Selection of a crystal with a given volume per atom from crystals with the rock-salt structure

Among 9 crystals with the rock-salt structure, one with a volume per atom of 24.56 Å³ ± 0.50 Å³ is to be found. BLYP+D4 calculations in the unnamed plane-wave code are made for one candidate at a time. The mean atomic mass is already known for each candidate and is listed below.

```
candidate  mean atomic mass (u)
SnAs                      96.82
AgBr                      93.89
MgO                       20.15
MgS                       28.18
CdO                       64.20
CaO                       28.04
InTe                     121.21
SrO                       51.81
HfN                       96.25
```

Previous calculations on crystals with the rock-salt structure mostly show a larger volume per atom for those with a higher mean atomic mass. The search was guided accordingly. The first candidate is InTe, for which 30.85 Å³ is obtained. The result is above the target. AgBr, whose mean atomic mass is lower (93.89 u), is calculated next, and 24.25 Å³ is obtained. Since the result lies within the tolerance of the target, the search among the crystals is ended here, after two runs.